Among 10 crystals that contain titanium, one is to be found whose elastic constant C11 equals 286 GPa within a tolerance of 9 GPa. The candidates are calculated one after another, with SevenNet-l3i5 in SevenNet. Earlier calculations give the volume per atom of the candidates, which is tabulated below.

| candidate | structure | volume per atom (Å³) |
|---|---|---|
| Sr2TiPbO6 | Fm-3m | 13.94 |
| TiNbGe2 | R-3m | 17.67 |
| TiSn3S8 | R-3m | 23.51 |
| Ba2ZrTiO6 | P4/mmm | 14.25 |
| Ti2Ga2GeSn | P4mm | 17.97 |
| TiTa2Co9 | P-3m1 | 11.99 |
| TiTaMo6 | P4/mmm | 16.10 |
| TiBiO3 | R3m | 13.22 |
| Sr2Ti2P2OF2 | I4/mmm | 17.44 |
| Ti3NbN4 | Pm-3m | 10.01 |

For crystals that contain titanium, earlier results indicate that the elastic constant C11 is mostly lower where the volume per atom is larger. This trend is used in choosing the next candidate.

TiNbGe2 is calculated first. The result is 182 GPa. Since the result falls short of the target, the next candidate should have a smaller volume per atom. Ba2ZrTiO6 is chosen (14.25 Å³), and 281 GPa is obtained. The search is concluded here, as this crystal gives the required value.